# Adjusting strain along [010] under uniaxial stress to reach a chosen density of states near the Fermi level in TiPd (Pmma)

This workflow looks for the strain along [010] under uniaxial stress that brings the density of states near the Fermi level of TiPd (Pmma) to 1.251 states/eV per atom, allowing a deviation of 0.010 states/eV per atom, and answers the question with PBE calculations in VASP. No runs can be made between the listed settings, which are 0, +1.5, +3 and +4.5 %.

The initial run is made at 0 % and returns 1.224 states/eV per atom. With the starting setting at the edge of what is available and its result below the target, the search can only proceed in one direction. It moves to +1.5 %, where the calculation returns 1.294 states/eV per atom. No available setting meets the tolerance. The target of 1.251 states/eV per atom lies between the results of the neighbouring settings 0 % and +1.5 %, but both miss it by too much. Of the two, 0 % comes closest with 1.224 states/eV per atom, and linear interpolation places the target at roughly +0.6 %.